### Band gap of PtSnS4 (P2/m) as a function of biaxial strain in the (001) plane

Calculations with LDA in SIESTA are used to find the biaxial strain in the (001) plane that gives PtSnS4 (P2/m) a band gap of 0.658 eV, with a tolerance of 0.010 eV. All structures used here had previously been relaxed with PBE+D3(BJ). Runs are available at -2, -1, 0, +1 and +2 % and at no intermediate or further settings.

At 0 %, the first calculation gives 0.580 eV. This is too low. Since one run does not show which direction to go, a second run is made at -2 %. It gives 0.472 eV. A linear estimate based on the last two runs gives +1.4 %. This is rounded to the nearest available setting, +1 %, which gives 0.619 eV. Drawing a straight line through the last two points puts the target near +1.8 %. The run at +2 %, the nearest available setting, gives 0.663 eV. This is sufficiently close to the target of 0.658 eV, so the search ends after four runs.